We want to find the thickness of a film with (11-20) faces at which LiCl (wurtzite) has a mean nearest-neighbour distance of 2.3422 Å, give or take 0.0010 Å. To find it, we run PBE calculations in GPAW 26.7.0. The available settings are limited to 5.9, 7.9, 9.8 and 11.8 Å.

Starting at 9.8 Å, the result is 2.3351 Å. That is too low, and a single run doesn't tell us which way to go, so a second run is made at 11.8 Å. It gives 2.3427 Å. This lies within the tolerance around the target of 2.3422 Å, and the search stops after two runs.